**Finding the biaxial strain in the (001) plane that gives ZrNbPb2O6 (P4mm) a set density**

We want the biaxial strain in the (001) plane at which the density of ZrNbPb2O6 (P4mm) reaches 8.17 g/cm³, within 0.01 g/cm³. r2SCAN calculations in VASP answer this. Our data set gives results at -1.2, 0, +1.2 and +2.4 % only.

The search starts at 0 %, with a result of 8.11 g/cm³. Here stretching a crystal usually lowers its density. Our result is too low, so -1.2 % is the sensible next step. It yields 8.18 g/cm³. This lies within the tolerance of the target, so the search ends.